The mean nearest-neighbour distance of CoRh2O4 (spinel) should reach 1.998 Å within 0.001 Å. The pressure is varied to find the point. Method: PBE, program: Quantum ESPRESSO. The available settings are 0, 2, 4 and 6 GPa. No others can be run.

The first run is at 6 GPa. It gives 1.980 Å. The value so far is too low. It is known that pressure usually brings the atoms closer together. So the next setting is 4 GPa. It gives 1.989 Å.

By a straight line through the last two results, the target lies near 2.0 GPa. 2 GPa is the closest setting available. It yields 1.998 Å. The target was 1.998 Å. This result is within the tolerance. No further runs are needed.